In this section, the biaxial strain in its plane was sought at which the ionisation energy of MoTe2 (single layer) reached 5.023 eV to within 0.004 eV. The runs were made with MS2 in VASP 6.6.1. No settings other than -1, -0.5, 0, +0.5 and +1 % could be used for the runs.

The value obtained in the first run, at −1 %, was 4.957 eV. The opening run sat at the limit of the available settings and fell short of the target. With every remaining setting lying on one side, 0 % followed and gave 5.000 eV. The last two runs, joined by a straight line, pointed to about +0.53 %. The next run was therefore made at +0.5 %, the nearest setting available, and gave 5.022 eV. This was within the tolerance: +0.5 % gave 5.022 eV, and the target of 5.023 eV was reached after three runs.